Using VASP with PBEsol, a series of runs for BaNaCeAsO6 (F-43m) was made to locate the biaxial strain in the (001) plane that gives a volume per atom of 12.7 Å³ to within 0.1 Å³. At -4.5, -3, -1.5 and 0 %, and at no other setting, runs could be performed.

At 0 %, the initial value is 13.4 Å³. It is known that stretching a crystal usually gives it more volume. With the current value too high, -1.5 % is chosen next and yields 13.2 Å³. The linear estimate based on the last two runs is about -5.2 %. Running at the nearest available setting, -4.5 %, yields 12.6 Å³. This lies within the tolerance, so the search ends here.

All runs described above are listed below in the order in which they were made.

```
strain (%)  volume per atom (Å³)
0                           13.4
-1.5                        13.2
-4.5                        12.6
```